We look for a crystal among 13 crystals of four elements whose formation energy is -0.99 eV/atom, to within 0.10 eV/atom. Each candidate is calculated separately with PBEsol, using GPAW 26.7.0. The table below lists the volume per atom of each candidate, known from earlier calculations.

```
candidate,structure,volume per atom (Å³)
Hg4TeSe2S,Cm,28.627
Na6LiCuS4,C2/m,22.357
Si2GeSnO8,Cmmm,9.320
ZnCdSn2Sb4,I-4,32.344
Ca2ZrHfO6,P4/mmm,13.651
K2MgZnF6,Fm-3m,12.925
Hf3Zn2Ga3Co,P-6,16.109
Ca3Ag3AsP2,P-62m,19.707
HfNb2VSi8,Imm2,14.636
Mg3Zn2Hg3Se8,Cmm2,26.165
NaInPI,R3m,26.920
ZnPbTeSe,Fmmm,27.119
GeBi2Te3Se,Imm2,31.597
```

For crystals of four elements, earlier results indicate that the formation energy is mostly higher when the volume per atom is larger. The next candidate is chosen with this in mind.

The first candidate is Hg4TeSe2S. Its formation energy comes out as -0.13 eV/atom. We are above the target and go to a smaller volume per atom: the calculation for Na6LiCuS4, with a volume per atom of 22.357 Å³, yields -0.97 eV/atom. That meets the target of -0.99 eV/atom, so the search stops with this crystal.